What we want is the biaxial strain in the (100) plane at which Zn2GaCuTe4 (I-42m) has a mean nearest-neighbour distance of 2.632 Å, give or take 0.001 Å. To find it, we run optB88-vdW calculations in SIESTA 5.4.2. Our options for the calculation are -1.6, -0.8, 0, +0.8 and +1.6 %. Any answer has to be one of these.

The first run, at 0 %, gives 2.627 Å. So far the result is too low. We know that stretching a crystal usually moves its atoms apart. That points us to +0.8 %, which comes out at 2.632 Å. So we are within the tolerance of the target and can stop here.